Selecting among crystals of space group R-3m by Fermi velocity

Among 9 crystals of space group R-3m, we look for one with a Fermi velocity of 5.2 ×10⁵ m/s, to within 0.2 ×10⁵ m/s. Candidates are calculated one after another with optB88-vdW in VASP.

Known values of the mean atomic mass for the candidates are listed here.

```
candidate  mean atomic mass (u)
Hf2CN                        96
AlNi                         43
ScGaP2                       44
FeCo                         57
Ca2N                         31
NiCu                         61
CoPtO2                       72
ScGaSb2                      90
Ni2H                         39
```

For crystals of space group R-3m, earlier results link mean atomic mass and Fermi velocity: where the mean atomic mass is higher, the Fermi velocity is mostly higher. This trend guides the choice.

Starting with NiCu, the Fermi velocity comes out as 3.4 ×10⁵ m/s.

The result is too low. With a higher mean atomic mass of 72 u, CoPtO2 is next and gives 5.2 ×10⁵ m/s.

Its value matches the target of 5.2 ×10⁵ m/s within the tolerance, so this is the crystal we were looking for.